For GaNiCuPd (F-43m), the pressure is sought that yields a lattice parameter a of 5.8846 Å, with a tolerance of 0.0050 Å. Answers are obtained from PBE calculations carried out with GPAW. The available runs are restricted to settings of 0, 2.5, 5 and 10 GPa.

An initial calculation at 0 GPa yields 5.9407 Å. The value obtained so far is too high. Since pressure usually shortens the lattice parameters, the next run used 2.5 GPa, which gave 5.9109 Å. A linear estimate based on the last two runs places the target near 4.7 GPa. The closest available setting is 5 GPa, which yields 5.8833 Å. The result agrees with the target of 5.8846 Å within the tolerance, which concludes the search.